We look for a crystal with a Young's modulus of 227.92 GPa, within 10.00 GPa, among 17 crystals that contain zirconium, calculating one candidate after another with PBEsol in the unnamed code. Previous calculations supply the volume per atom of all the candidates, gathered in the table below.

| candidate | volume per atom (Å³) |
|---|---|
| ZrRuN2 (P4/mmm) | 10.76 |
| Zr2CoAuSn2 (R3m) | 20.27 |
| Zr2Mo2SiC3 (P6_3mc) | 12.60 |
| ZrHf2Pb3O9 (Cm) | 14.33 |
| ZrO2 (P2_1/c) | 11.63 |
| Zr3NbO8 (Pmmm) | 10.64 |
| ZrMoN2 (P312) | 10.85 |
| ZrTiSn2O6 (R3m) | 13.35 |
| ZrVF6 (Fm-3m) | 16.46 |
| BaZrS3 (Pnma) | 23.53 |
| ZrTiMo2N4 (P3m1) | 10.23 |
| Zr2TiNbN4 (P-6m2) | 10.80 |
| Zr5Sn3 (P6_3/mcm) | 22.09 |
| Ba3ZrHf2O9 (P4/mmm) | 14.45 |
| ZrNbSi (P3m1) | 18.84 |
| ZrTiVN3 (P3m1) | 9.82 |
| Ca2ZrTiO6 (P4/mmm) | 12.54 |

Previous results for crystals that contain zirconium suggest a useful rule: where the volume per atom is larger, the Young's modulus is mostly lower. The search makes use of this.

The search opens with Zr2TiNbN4, and the result is 390.03 GPa.

That is too high, so the next candidate should have a larger volume per atom: ZrVF6, with 16.46 Å³. It gives 96.77 GPa.

Joining the last two results with a straight line gives a volume per atom of about 13.93 Å³ for the target, and among the remaining crystals ZrHf2Pb3O9 (14.33 Å³) lies nearest. Its result is 157.95 GPa.

A linear estimate from the two latest results places the target at about 11.89 Å³ in volume per atom. ZrO2, at 11.63 Å³, is the closest remaining candidate, giving 233.97 GPa.

This is the crystal being sought, so the search ends here.